The biaxial strain in the (0001) plane required for the strain normal to the plane of SnPbO2 (R3m) to reach -3.47 %, within a tolerance of 0.30 %, is located by a series of r2SCAN runs in VASP 6.6.1. The accessible settings were limited to -3, -1.5, +1.5 and +3 %, and no intermediate values were considered.

A value of -1.69 % results from the initial calculation at +1.5 %.
The value obtained so far was too high. Since a crystal that is stretched in a plane usually gets thinner across it, the search was moved to +3 %, where -3.50 % was obtained.
This result is within the tolerance, so the search was concluded.